The share of In replaced by Al at which the volume per atom of InN (zinc blende) reaches 10.6 Å³, within 0.2 Å³, was determined by calculations with PBEsol in GPAW 26.7.0. Runs can only be carried out at the following settings: 0, 25, 50, 75 and 100 %.

A first run was made at 0 % and gave 15.4 Å³. Since the first run already used an extreme setting and its value came out too high, the search could only continue in one direction. The next run was made at 50 %, which gave 12.8 Å³. A linear estimate from the last two runs puts the target at about 92 %, so the nearest setting available, 100 %, was used next. It gave 10.6 Å³. This lies within the tolerance, and the search was stopped after three runs.